# A hunt through crystals that contain caesium for a given minimum direct gap

Which of 15 crystals that contain caesium has a minimum direct gap of 0.9 eV, within 0.2 eV? We calculate the minimum direct gap of one candidate at a time with HSE06@PBE in GPAW. The atomic positions and cell shapes are relaxed beforehand with PBEsol.

The mean atomic mass of every candidate is already known, as the table below lists.

\begin{tabular}{lr}
\hline
candidate & mean atomic mass (u) \\
\hline
Cs3RbIBrCl2 (P4/mmm) & 95 \\
CsAgClF (P4/mmm) & 74 \\
Cs3As2Cl9 (P-3m1) & 62 \\
CsHgBr3 (P6\_3/mmc) & 115 \\
CsGeI3 (R3m) & 117 \\
CsKAs2F12 (P-1) & 34 \\
Cs2HgI4 (P2\_1) & 139 \\
CsSnCl3 (cubic perovskite) & 72 \\
Cs3RbI3Cl (R-3m) & 113 \\
CsPbBrCl2 (P4/mmm) & 98 \\
CsLuS2 (R-3m) & 93 \\
CsHSO4 (P2\_1/c) & 33 \\
CsCSN (Pbcm) & 48 \\
Cs2AlInCl6 (Fm-3m) & 62 \\
CsClO3 (R3m) & 43 \\
\hline
\end{tabular}

For crystals that contain caesium, earlier results link the two properties in opposite directions: where the mean atomic mass is higher, the minimum direct gap is mostly smaller. That pattern steers the search.

We begin with CsSnCl3, which gives 1.3 eV. Since the value lies above the target, we choose CsAgClF for its higher mean atomic mass, 74 u. Its result is 2.8 eV. The value for CsAgClF moves the wrong way. Other factors besides the mean atomic mass are at work, so we keep searching. To bring the value down, we try CsPbBrCl2, with a mean atomic mass of 98 u, which is higher. It returns 2.2 eV. Too high. We turn to CsGeI3, whose mean atomic mass is higher at 117 u, and obtain 1.0 eV. That matches the target of 0.9 eV, and the search ends after four runs.